The aim of this search is to find the biaxial strain in the (001) plane at which the strain normal to the plane of ZrO2 (P4_2/nmc) reaches -0.45 %, within 0.10 %. Each setting is checked by a calculation with PBEsol in Quantum ESPRESSO 7.5. Calculations are limited to a fixed set of settings, namely -2.4, -1.2, +1.2 and +2.4 %.

The initial run is made at -2.4 % and returns 1.19 %.

It is known that a crystal that is stretched in a plane usually gets thinner across it. With the value so far too high, the workflow continues on the side this indicates and calculates +1.2 %, which yields -0.47 %.

This meets the target within the allowed tolerance, and the search ends with two runs in total.

Interpolation between the runs gives about +1.16 % as the setting for exactly -0.45 %.